At which biaxial strain in the (001) plane does the maximum atomic spin moment of MnS2 (Pnnm) come to 1.63 μB, within 0.02 μB? The question is addressed by calculations with RPBE, carried out in GPAW 26.7.0. Before these calculations, all structures had been relaxed using PBE. Calculations are available only at 0, +1.5, +3 and +4.5 %, so the question can be answered only for these settings.

Starting at 0 %, the calculation returns 1.28 μB.

Because the opening run at the extreme end of the range already produced a value below the target, the search could move in one direction only. At +1.5 % the result was 1.36 μB.

Since the last step did not go far enough, the setting is moved further in the same direction, to +3 %, where the result is 1.48 μB.

The last two runs, joined by a straight line, point to roughly +4.9 %. Since +4.5 % is the nearest setting available, it is calculated next and gives 1.64 μB.

This lies within the tolerance, and the search ends.